This search looks for the biaxial strain in the (0001) plane that gives Al2O3 (R-3c) a density of 4.016 g/cm³, allowing 0.007 g/cm³. All runs are done in LAMMPS 22 Jul 2025 with rigid-ion Morse. For this search, runs are limited to -0.8, 0, +0.8 and +1.6 %.

A first calculation at +1.6 % gives 3.972 g/cm³. With the result too low, the search turns to the side indicated by physics: stretching a crystal usually lowers its density. Accordingly, 0 % is run next and returns 4.061 g/cm³. Fitting a straight line to the last two results puts the target near +0.81 %. The run is made at +0.8 %, the nearest available setting, and gives 4.016 g/cm³. That lies within the tolerance, so no further run is needed. Total: three runs.